Selecting from crystals that contain copper by band gap

For 9 crystals that contain copper, the question is which one has a band gap of 1.947 eV, give or take 0.090 eV. The band gap of each candidate is calculated in turn with PBE0 in VASP 6.6.1.

The following table lists the known mean atomic mass of each candidate.

| candidate | mean atomic mass (u) |
|---|---|
| Cu2HgGeTe4 (I-42m) | 113.84 |
| Mg2InCuS4 (I-42m) | 44.40 |
| AlCuTe2 (I-42d) | 86.43 |
| CdCuAgSiSe4 (I-4) | 78.47 |
| Al2CuAgTe4 (I-4) | 91.97 |
| Mg2ScCuS4 (I-42m) | 35.67 |
| AlCd2CuTe4 (I-42m) | 103.22 |
| Cu2HgSnTe4 (I-42m) | 119.60 |
| GaInCu2Se4 (I-4) | 78.44 |

Guided by earlier results for crystals that contain copper, the search assumes that a higher mean atomic mass mostly means a smaller band gap.

The search begins with Cu2HgSnTe4, which gives 1.007 eV. Since the value is below the target, a candidate with a lower mean atomic mass is chosen: Al2CuAgTe4, at 91.97 u. Its result is 2.714 eV. Drawing a straight line through the last two points, the target lies near a mean atomic mass of 104.38 u. The closest candidate left is AlCd2CuTe4, at 103.22 u, with a result of 2.405 eV. The result exceeds the target. Moving to a higher mean atomic mass, the next candidate is Cu2HgGeTe4 (113.84 u), which gives 1.015 eV. The search closes here with no crystal found, after four runs. Expected range for mean atomic mass, from the results and the search rule: 103.22 u to 113.84 u. No candidate that is still untried lies within it. Closest result: 2.405 eV, for AlCd2CuTe4.